Problem: find the biaxial strain in the (001) plane for which the calculated density of TaNbN (Cm) lies within 0.020 g/cm³ of 12.219 g/cm³. Method: PET-OMAD-S, in UPET 0.3.1. Only the following settings are available for runs: -1.5, -0.75, 0, +0.75 and +1.5 %.

The first run, at 0 %, gives 12.114 g/cm³. Here stretching a crystal usually lowers its density. With the value so far too low, that places the next run at -0.75 %, and the result there is 12.205 g/cm³. We have reached the target of 12.219 g/cm³ within the tolerance, which ends the search.